### NbPt3Se2S6 (P2/m): lattice parameter b as a function of pressure

For NbPt3Se2S6 (P2/m), the pressure was sought at which the lattice parameter b equalled 3.515 Å to within 0.004 Å. The lattice parameter b was calculated with PBE+D3(BJ) using GPAW 26.7.0. No settings other than 0, 2, 4, 6 and 8 GPa could be used for the runs.

A first calculation was carried out at 0 GPa and gave 3.567 Å.

The current value was too high, and because pressure usually shortens the lattice parameters, the search turned to the side this implied. At 2 GPa the result was 3.549 Å.

The last two results, joined by a straight line, pointed to roughly 5.8 GPa. Since 6 GPa was the nearest available setting, the run was made there, giving 3.515 Å.

This met the target of 3.515 Å within the tolerance, and no further runs were made.